Which biaxial strain in the (001) plane gives MgO (rock salt) the wanted minimum direct gap

The task is to find the biaxial strain in the (001) plane that gives MgO (rock salt) a minimum direct gap of 6.81 eV within 0.02 eV. Each run is an HSE06@PBE calculation in GPAW. All geometries come from an earlier relaxation with r2SCAN. Calculations can only be done at -1.6, -0.8, 0, +0.8 and +1.6 %.

The first run is at 0 % and gives 6.63 eV.

That is too low, and one run does not show which way to go, so the second run is at +1.6 %. It gives 6.36 eV.

A straight line through the last two runs reaches the target at about -1.07 %. The nearest available setting is -0.8 %, which gives 6.73 eV.

From the last two runs, a linear estimate lands at about -1.32 %. At -1.6 %, the closest setting available, the result is 6.82 eV.

That is within the tolerance, so the search stops here.